## Searching over pressure for a target lattice parameter a in HgF2 (fluorite)

For HgF2 (fluorite), we look for the pressure that gives a lattice parameter a of 5.53 Å (within 0.01 Å). Calculations with PBEsol in Quantum ESPRESSO 7.5 will tell us. Keep in mind that we cannot pick any setting we like. Runs exist for 0, 2.5, 5 and 10 GPa and nothing else.

Run one, at 2.5 GPa, gives 5.50 Å.

We are too low at the moment. Recall that pressure usually shortens the lattice parameters. This points us to 0 GPa, which gives 5.55 Å.

The search ends without a match. Settings 0 GPa and 2.5 GPa are neighbours, and the target of 5.53 Å falls between their results. Neither result is close enough. The nearer one is 0 GPa, at 5.55 Å. Drawing a straight line between them, we would expect the target at about 1.0 GPa.